## Adjusting the biaxial strain in its plane to reach a target film height in TiPtTe3S (single layer)

Here we search for the biaxial strain in its plane that gives TiPtTe3S (single layer) a film height of 3.492 Å, to within 0.006 Å. The calculations are done with PBEsol, using VASP 6.6.1. To answer this, we work with a short list of settings: -1.5, -0.75, 0, +0.75 and +1.5 %. No other settings can be used for the runs.

We begin at 0 %. This first run gives 3.441 Å.
The result is lower than we want, but one run cannot tell us the direction to take. We therefore make a second run at -1.5 %, which gives 3.496 Å.
Because this is within the tolerance, the search is finished after two runs.